Finding the right biaxial strain in the (0001) plane for a chosen mean nearest-neighbour distance in Zr2SnC (P6_3/mmc)

At which biaxial strain in the (0001) plane does the mean nearest-neighbour distance of Zr2SnC (P6_3/mmc) reach 2.482 Å, to within 0.001 Å? Calculations with PBEsol in VASP can answer that. The search is confined to -1.5, -0.75, 0, +0.75 and +1.5 %, as these are the only settings at which runs can be made.

The first run, at 0 %, gives 2.491 Å. The result so far is too high, and physics points the way: stretching a crystal usually moves its atoms apart. Moving accordingly to −1.5 % gives 2.482 Å. That is within the tolerance, so the search ends after two runs.